Which of 13 crystals of four elements has a transverse speed of sound of 2.9 km/s, within 0.1 km/s? We calculated the transverse speed of sound with PBEsol in the unnamed plane-wave code, one candidate at a time. Earlier calculations provide the volume per atom for all candidates, as summarised below.

| candidate | structure | volume per atom (Å³) |
|---|---|---|
| AgBiPCl | Pmn2_1 | 23.21 |
| TiTaAlW | P4mm | 16.14 |
| Ti2NiPtGe2 | P-4m2 | 15.97 |
| MgGeAsP | I2_12_12_1 | 23.21 |
| Li2ScInO4 | I-4m2 | 10.47 |
| LuAlIn2O6 | R3 | 11.67 |
| MgZnCd2Te4 | Amm2 | 32.31 |
| LuY2ScO6 | Cm | 13.86 |
| AlGaBSb3 | Imm2 | 24.89 |
| Ga2CuPS2 | I-4m2 | 18.91 |
| HfZnCu2Se4 | I-4 | 22.36 |
| HfVWC3 | P3m1 | 10.34 |
| Hf3TaSiGe | Aem2 | 17.76 |

The choice of candidates was guided by earlier results for crystals of four elements, in which a larger volume per atom mostly goes with a lower transverse speed of sound. The calculation for HfZnCu2Se4, taken first, gives 1.6 km/s. With the value below the target, the search moved to HfVWC3, a crystal with a smaller volume per atom (10.34 Å³), which gives 4.0 km/s. Fitting a straight line to the last two points, the target corresponds to a volume per atom near 15.85 Å³. Ti2NiPtGe2, at 15.97 Å³, is the nearest candidate left and yields 3.0 km/s. This crystal thus satisfies the target of 2.9 km/s within the tolerance and is the one sought.